**The biaxial strain in the (001) plane that gives HfTiPb2O6 (Fm-3m) a chosen volume per atom**

We seek the biaxial strain in the (001) plane for which the volume per atom of HfTiPb2O6 (Fm-3m) equals 13.63 Å³ within 0.02 Å³. The calculations are done with SevenNet-l3i5 using SevenNet 0.13.0. Only the settings 0, +0.75, +1.5 and +2.25 % were available for the runs.

A first calculation at 0 % returns 13.38 Å³. The result so far is too low. It is known that stretching a crystal usually gives it more volume. The next run therefore uses +0.75 %. It gives 13.51 Å³.

By a linear estimate, the target lies at roughly +1.44 %. The run is made at +1.5 %, the nearest available setting. It returns 13.64 Å³. This is close enough to the target value of 13.63 Å³. The search therefore ends.